I want the biaxial strain in the (001) plane at which Fe3Co3Pt2 (P-4m2) has a strain normal to the plane of −1.25 %, to within 0.10 %. To find it, I run PBE calculations in VASP 6.6.1. The settings available to me are -1, -0.5, +0.5 and +1 %, and nothing in between.

At −0.5 % I obtain 0.61 %. +1 % is the next setting I try, because the value is too high and a crystal that is stretched in a plane usually gets thinner across it. It yields −1.22 %. This is within the tolerance, so the search ends here after two runs.